# Target volume per atom of SiC (Imm2): search over strain along [010] under uniaxial stress

The strain along [010] under uniaxial stress at which the volume per atom of SiC (Imm2) comes to 11.419 Å³, within 0.009 Å³, is sought. Calculations were performed with PBE in VASP. No settings other than -1.5, -0.75, 0, +0.75 and +1.5 % were considered in the calculations.

The value obtained in the first run, at 0 %, is 11.438 Å³. The next run used −1.5 %, which gave 11.347 Å³. This setting was chosen on the side indicated by physics, since stretching a crystal usually gives it more volume and the preceding value was too high. Since the target falls between the results at −1.5 % and 0 %, the next run is made at −0.75 %, between the two. It yields 11.394 Å³. Although 11.419 Å³ is bracketed by the results for −0.75 % and 0 %, which are neighbouring settings, neither result is close enough to it. No finer setting is available. The best result is 11.438 Å³, for 0 %, and linear interpolation puts the target at about −0.32 %.